The question is which biaxial strain in the (111) plane brings the density of HfTa3C4 (Pm-3m) to 13.73 g/cm³, within 0.03 g/cm³. It is answered with PBE in Quantum ESPRESSO. The data set covers 0, +1, +2 and +3 % and no other settings.

The search begins at 0 %, with a result of 13.90 g/cm³.

The last value was too high. It is known that stretching a crystal usually lowers its density. The next run therefore uses +1 %, and the result is 13.72 g/cm³.

The target is met within the tolerance. The search ends after two runs.

The runs can be interpolated. This puts exactly 13.73 g/cm³ at about +0.94 %.